### Finding a target formation energy among crystals that contain silver

I tried to identify which of 11 crystals that contain silver has a formation energy matching −2.101 eV/atom within 0.060 eV/atom. For this I ran PBE+U calculations in VASP 6.6.1, one candidate at a time.

For every candidate the mean atomic mass was known beforehand, as shown in the table.

| candidate | structure | mean atomic mass (u) |
|---|---|---|
| MnCuAgF6 | P4_2nm | 37.8 |
| KNiAgO2 | Cccm | 47.5 |
| Ni2AgAuF7 | Imma | 50.5 |
| Ti8CrAg2O19 | C2/m | 31.8 |
| Cr3AgO2F6 | P2_1/c | 34.2 |
| Co2Ag2Si2O7 | Ama2 | 38.6 |
| MnFe3Ag3O8 | R-3m | 44.9 |
| KV2AgO6 | C2/c | 34.5 |
| ZnNiAg2F7 | Imma | 43.0 |
| CoAg2P2O7 | C2/c | 37.4 |
| CoCuAgO2 | Pnma | 52.5 |

I chose the next candidate based on earlier results for crystals that contain silver, where a higher mean atomic mass usually comes with a higher formation energy. The search started with Co2Ag2Si2O7, whose formation energy turned out to be −1.945 eV/atom. Since the result was above the target, I moved to a lower mean atomic mass and tried CoAg2P2O7 (37.4 u), which gave −1.921 eV/atom. The result for CoAg2P2O7 moved away from the target, against the rule of thumb, so the mean atomic mass is clearly not all that matters. I continued the search anyway. To bring the result down, I went to KV2AgO6, which has a lower mean atomic mass (34.5 u). Its result was −2.098 eV/atom. This crystal matches the target of −2.101 eV/atom within the tolerance, which ended my search.